Our question is simple to state: what biaxial strain in the (100) plane brings the density of Fe6CoPt (P4/mmm) to 10.485 g/cm³, to within 0.010 g/cm³? Calculations with PBEsol in VASP will tell us. Runs are available at -0.8, 0, +0.8 and +1.6 % and at no other settings.

Our starting point is 0 %, which gives 10.383 g/cm³. The value so far is too low. We know that stretching a crystal usually lowers its density, so the next setting to try is -0.8 %. It gives 10.483 g/cm³. This result is close enough to the target, so the search stops after two runs.